## Finding the strain along [0001] under uniaxial stress that gives FeNi3 (R-3m) a chosen Fermi velocity

Our question is at what strain along [0001] under uniaxial stress the Fermi velocity of FeNi3 (R-3m) reaches 2.793 ×10⁵ m/s, allowing a tolerance of 0.004 ×10⁵ m/s. To answer it, we run calculations with PBE in SIESTA 5.4.2. It is important to know that the atomic positions and cell shapes came from an earlier relaxation with PBEsol. Only -3.6, -2.4, -1.2 and 0 % are available as settings for the runs, and any answer must be chosen from among them.

We begin with a first run at 0 %, which gives 2.814 ×10⁵ m/s.

Since the first run sat at the edge of the available settings and its value was too high, all remaining candidates lie on one side. Of these, -2.4 % comes next, and it gives 2.769 ×10⁵ m/s.

If we draw a straight line through the two most recent results, it meets the target near -1.1 %. We therefore run at -1.2 %, the closest available setting, and get 2.795 ×10⁵ m/s.

That result is close enough to the target, 2.793 ×10⁵ m/s, and the search ends after three runs.